Which of 10 crystals of space group I4_1/amd has a band gap of 4.420 eV, within 0.200 eV? We calculate the band gap with vdW-DF-C09 in SIESTA 5.4.2, one candidate at a time.

For each candidate, the volume per atom is available from earlier calculations:

```
candidate  volume per atom (Å³)
SnO2                       14.4
LuVS4                      22.5
HfO2                       13.9
ZrO2                       14.3
SrCu2O2                    14.3
BaCu2O2                    16.1
LuAsS4                     23.6
SiO2                        8.8
TiO2                       11.4
CaSi2                      20.3
```

For crystals of space group I4_1/amd, earlier results suggest that the band gap is mostly smaller where the volume per atom is larger. We use this as a guide. The search begins with ZrO2, for which the band gap is 3.760 eV. The value is too low. HfO2, whose volume per atom is smaller at 13.9 Å³, comes next and gives 4.295 eV. That is within the tolerance, so the search ends with this crystal.